The aim is to find the biaxial strain in the (001) plane that brings the minimum optical phonon frequency of Al3BN4 (P-43m) to 327.93 cm⁻¹, within 0.70 cm⁻¹. Each run is a PBEsol calculation in VASP. For reference, the available settings are 0, +1.2, +2.4 and +3.6 %, and no others.

We begin at 0 %, which gives 332.32 cm⁻¹. A value above the target at the outermost setting leaves settings on one side only. The next, +1.2 %, yields 328.36 cm⁻¹. The value is now close enough to 327.93 cm⁻¹, and the search ends after two runs.